Which of 9 crystals of the ReO3 type has a maximum zone-centre phonon frequency without LO shift of 230.19 cm⁻¹, within 10.00 cm⁻¹? The maximum zone-centre phonon frequency without LO shift is calculated with PET-MAD-S 1.6 in UPET 0.3.1, one candidate at a time.

Earlier calculations give the bulk modulus of each candidate, listed in the table below.

| candidate | bulk modulus (GPa) |
|---|---|
| InF3 | 99.63 |
| WO3 | 219.53 |
| MoO3 | 211.06 |
| AlF3 | 129.21 |
| WS3 | 120.32 |
| WSe3 | 79.63 |
| ScF3 | 95.25 |
| TcO3 | 227.39 |
| ReO3 | 255.12 |

Among crystals of the ReO3 type, earlier results show that a higher bulk modulus mostly goes with a higher maximum zone-centre phonon frequency without LO shift. We use this to choose the next candidate.

1. As a first candidate, TcO3 gives 632.57 cm⁻¹.
2. Too high. A lower bulk modulus is needed, so WSe3 (79.63 GPa) is next, giving 233.43 cm⁻¹.

Here the search ends, since this is the crystal we wanted.